### Finding the strain along [111] under uniaxial stress that gives SrGe2PbO6 (Fm-3m) the wanted band gap

For SrGe2PbO6 (Fm-3m), the band gap should come to 2.44 eV, within 0.01 eV, and the task is to find the strain along [111] under uniaxial stress that does this. Calculations are made with SCAN0 in VASP. Structural relaxation was done beforehand with HSE06. Runs are possible only at the following settings: -1.5, -0.75, 0, +0.75 and +1.5 %.

At 0 % the result is 2.36 eV. This is below the target. To see how the value responds, I run at +1.5 % as well and get 2.26 eV. A linear estimate from the last two points puts the target near -1.20 %. I run at -1.5 %, the closest setting, and get 2.44 eV. This meets the target of 2.44 eV within the tolerance, which ends the search.

For reference, here are all of these runs in the order they were carried out.

| strain (%) | band gap (eV) |
|---|---|
| 0 | 2.36 |
| 1.5 | 2.26 |
| -1.5 | 2.44 |